Which of 14 films with (11-20) faces that contain phosphorus has a work function of 4.58 eV, within 0.09 eV? We calculate the work function with PBEsol in VASP, one candidate after another. The table below collects the mean nearest-neighbour distance of every candidate from earlier calculations.

```
candidate	crystal structure	film	mean nearest-neighbour distance (Å)
LuYPCl(11-20)	R3m	3.9 Å	2.5872
Ni2AsP(11-20)	P-6m2	3.5 Å	2.2157
LiCrPBr(11-20)	P3m1	3.5 Å	2.3872
Hf2P2S(11-20)	P-3m1	7.5 Å	2.4208
ZnSiP2(11-20)	P3m1	5.6 Å	2.2271
MoP(11-20)	WC type	11.2 Å	2.4079
In2AsP(11-20)	–	10 Å, In at the surface	2.6875
LuScPCl(11-20)	R3m	7.6 Å	2.5810
Al2PN(11-20)	R-3m	7.8 Å	2.0855
ZnGeAsP(11-20)	R3m	5.9 Å	2.3152
SrZrPI(11-20)	R3m	4.0 Å	2.7081
Ga4In6As5P5(11-20)	–	10 Å, Ga at the surface	2.5992
EuZn2AsP(11-20)	P3m1	6.1 Å	2.5019
HgP2(11-20)	P6_3/mmc	9.9 Å	2.4014
```

For films with (11-20) faces that contain phosphorus, earlier results link a larger mean nearest-neighbour distance to a mostly smaller work function, and the search relies on this link. The search starts at SrZrPI(11-20), whose work function is 2.77 eV. The value falls short of the target, so we move to ZnGeAsP(11-20), whose mean nearest-neighbour distance of 2.3152 Å is smaller. It gives 5.24 eV. A linear estimate from the last two results places the target near a mean nearest-neighbour distance of 2.4202 Å. The nearest remaining candidate is Hf2P2S(11-20) (2.4208 Å), which yields 4.30 eV. From a linear estimate through the last two results, the target lies at a mean nearest-neighbour distance of about 2.3893 Å. The closest remaining crystal, LiCrPBr(11-20) (2.3872 Å), gives 4.73 eV. The value exceeds the target, so we move to MoP(11-20), whose mean nearest-neighbour distance of 2.4079 Å is larger. It gives 4.62 eV. We reach the target with MoP(11-20), at 4.62 eV, after five runs.